## Target band gap of AlN (wurtzite): search over the thickness of a film with (10-10) faces

We search for the thickness of a film with (10-10) faces that gives AlN (wurtzite) a band gap of 2.72 eV within 0.01 eV. The band gap is calculated with vdW-DF-cx in SIESTA 5.4.2. All crystal structures had previously been relaxed using r2SCAN. Only the settings 8.1, 10.8, 13.5 and 16.2 Å are available for calculation.

The search starts at 16.2 Å, which gives 2.82 eV. A value that is too high at the end of the range leaves only one direction open. This was the case for the first run. The next run used 10.8 Å. The calculation gave 2.72 eV. This is within the tolerance. The search is complete.